For TaC (rock salt), the pressure required to bring the Fermi velocity to 9.946 ×10⁵ m/s, within 0.008 ×10⁵ m/s, was established by a series of PBEsol calculations with VASP 6.6.1. The available settings are restricted to 0, 2, 4, 6 and 8 GPa.

The search was started at 0 GPa, where 9.803 ×10⁵ m/s was found. The first run was performed at an end of the range of settings and fell short of the target. The remaining candidates therefore lay on one side only, and the calculation was repeated with 4 GPa, giving 9.888 ×10⁵ m/s. Linear estimation from the last two runs gives approximately 6.7 GPa. The calculation was therefore performed at 6 GPa, the nearest setting available, and gave 9.929 ×10⁵ m/s. Since the previous change was insufficient though correct in direction, the next run was made further on, at 8 GPa, yielding 9.968 ×10⁵ m/s. No setting was found that meets the tolerance. The results for 6 GPa and 8 GPa, two neighbouring settings, lie on either side of 9.946 ×10⁵ m/s. With 9.929 ×10⁵ m/s, 6 GPa comes closest. Interpolating linearly between the two results gives an estimate of about 6.9 GPa.